The question here is at which biaxial strain in the (0001) plane the mean nearest-neighbour distance of InAgAsCl (P3m1) reaches 2.546 Å, within 0.001 Å. I answered it with PBEsol calculations in the unnamed plane-wave code. We were limited to runs at -2, -1, 0, +1 and +2 %.

The first calculation is at 0 %. The result is 2.541 Å.

So far the result is too low. Since stretching a crystal usually moves its atoms apart, the next setting should be +2 %. The run with +2 % gives 2.551 Å.

A linear estimate from the last two runs puts the target near +1.0 %. The closest setting I can use is +1 %. The result there is 2.546 Å.

The target of 2.546 Å is met within the tolerance. The search took three runs.

All runs are collected in the following table. They appear in the order in which they were done.

```
strain (%)  mean nearest-neighbour distance (Å)
0                                         2.541
2                                         2.551
1                                         2.546
```